The task is to find the share of Os replaced by Ru at which Al2Os (I4/mmm) has a mean nearest-neighbour distance of 2.5933 Å, to within 0.0008 Å. The mean nearest-neighbour distance is calculated with PBEsol in VASP. Only the settings 0, 25, 50, 75 and 100 % are available for the runs, so the answer has to be one of these.

Starting at 25 %, we obtain 2.5948 Å. This is too high, and a single run does not show which way to go, so a second run is made at 50 %. It gives 2.5929 Å. Since this value lies within the tolerance, no further run is needed.